Sought here is the biaxial strain in its plane at which In2SeS (single layer) attains a band gap of 2.2 eV, within 0.1 eV, as calculated with RPBE in Quantum ESPRESSO. Structural relaxation preceded the calculations and was done with PBEsol. Runs are restricted to -1.5, 0, +1.5 and +3 %, and no intermediate settings can be computed.

At +3 %, the first run gives 1.4 eV. Because the opening run already used the outermost setting and came out too low, the search could move in one direction only. The next run used 0 %, with the result 1.9 eV. From a linear estimate through the last two runs, the target lies at about -1.8 %. The closest setting, -1.5 %, gives 2.1 eV. That is close enough to 2.2 eV, so the search stops after three runs.

Listed in the following table are all runs, in the order they were made.

<table>
<tr><th>strain (%)</th><th>band gap (eV)</th></tr>
<tr><td>3</td><td>1.4</td></tr>
<tr><td>0</td><td>1.9</td></tr>
<tr><td>-1.5</td><td>2.1</td></tr>
</table>